### Crystals of space group I-4 screened for maximum zone-centre phonon frequency without LO shift

Among 10 crystals of space group I-4, the target is a maximum zone-centre phonon frequency without LO shift of 777.3 cm⁻¹ to within 20.0 cm⁻¹. Calculations use SevenNet-0 in SevenNet and treat one candidate at a time.

The table below lists the bulk modulus of every candidate, taken from earlier calculations.

```
candidate   bulk modulus (GPa)
K2BaGeO4                 40.73
Ti2SiGeO8               198.54
WPb2TeO8                 66.12
Mg2SiSnSb4               40.45
Lu2NbVO8                144.20
La2NbVO8                112.24
Mg2SiSnAs4               46.25
Cu2SnPbTe4               36.22
Mg4SiGeO8                94.39
LuYV2O8                 142.90
```

The search draws on a trend seen earlier for crystals of space group I-4: a higher bulk modulus mostly comes with a higher maximum zone-centre phonon frequency without LO shift.

Candidate 1, Mg2SiSnAs4, yields 329.6 cm⁻¹.

Since the value is below the target, the next candidate has a higher bulk modulus: LuYV2O8 at 142.90 GPa, giving 787.9 cm⁻¹.

This value matches the target of 777.3 cm⁻¹ within the tolerance, so the search ends with this crystal.